Tuning the mean nearest-neighbour distance of AlN (wurtzite) through the pressure

This section searches for the pressure at which AlN (wurtzite) has a mean nearest-neighbour distance of 1.889 Å, within 0.001 Å. The runs use PET-OMat-S in UPET. At present, the runs are limited to 0, 2, 4 and 8 GPa.

Starting at 0 GPa gives a value of 1.902 Å.

It is known that pressure usually brings the atoms closer together. With the current value too high, the next setting is 2 GPa, and it gives 1.895 Å.

By a linear estimate from the last two runs, the target lies at about 3.7 GPa. Running at 4 GPa, the nearest available setting, gives 1.889 Å.

With the target of 1.889 Å met within the tolerance, the search ends.